Setting the biaxial strain in the (001) plane to get the target density for Ta3VO10 (Pm)

My goal was a density of 6.690 g/cm³ for Ta3VO10 (Pm), within 0.020 g/cm³, by adjusting the biaxial strain in the (001) plane. I did the calculations in UPET 0.3.1 at the PET-MAD-S 1.6 level. I can't choose the setting freely. The runs can be done at -3, -1.5, 0, +1.5 and +3 % and at no other values.

I started at −1.5 % and got 6.809 g/cm³.

The value so far was too high. Since stretching a crystal usually lowers its density, I knew which side to go to, and the next run at +1.5 % gave 6.578 g/cm³.

From a linear estimate based on the last two results, the target should lie near 0.0 %. I ran the closest available setting, 0 %, and got 6.691 g/cm³.

Close enough to the target, so I stopped here.